Screening crystals of space group P4mm for a target degree of spin polarisation near the Fermi level

Goal: a degree of spin polarisation near the Fermi level of 16.7 %, within 1.0 %, among 10 crystals of space group P4mm. One candidate per run, calculated with PBE in CP2K. Each candidate is listed with its known mean atomic mass:

| candidate | mean atomic mass (u) |
|---|---|
| Ti4CoNiCu2 | 54.52 |
| Fe2Cu2SbAs | 72.58 |
| Al2CoCu | 44.11 |
| Cd3CoNi3Ag | 85.01 |
| Al5Co2PtRu2 | 65.00 |
| Al2CoNi2Pt | 70.89 |
| Hf3CrC2N2 | 79.94 |
| CoNiSiGe | 54.59 |
| NbAlCoNi | 59.38 |
| AlCoRuSn | 76.42 |

For crystals of space group P4mm, the degree of spin polarisation near the Fermi level is mostly higher where the mean atomic mass is higher, according to earlier results. The next candidate is chosen on this basis. First, Al5Co2PtRu2 is calculated. Its degree of spin polarisation near the Fermi level is 5.0 %. Next, with a higher mean atomic mass: Fe2Cu2SbAs (72.58 u), giving 7.1 %. This is too low, so the next candidate has a higher mean atomic mass: Hf3CrC2N2, with 79.94 u. It gives 23.9 %. The linear estimate from the last two results is a mean atomic mass of about 76.79 u. The closest candidate left is AlCoRuSn, at 76.42 u, which gives 16.0 %. This crystal is the match, found after four runs.